The question: at which biaxial strain in the (100) plane does the band gap of Pb6Te3Se2S (C2) reach 0.57 eV, within 0.01 eV? Calculations with PBE in PySCF answer it. Runs are available only at 0, +0.8, +1.6 and +2.4 %.

The search starts at +0.8 %, which gives 0.53 eV. Too low so far. We cannot yet tell which way to move. The second run, at 0 %, yields 0.57 eV. The target was 0.57 eV. This result lies within the tolerance, so we stop after two runs.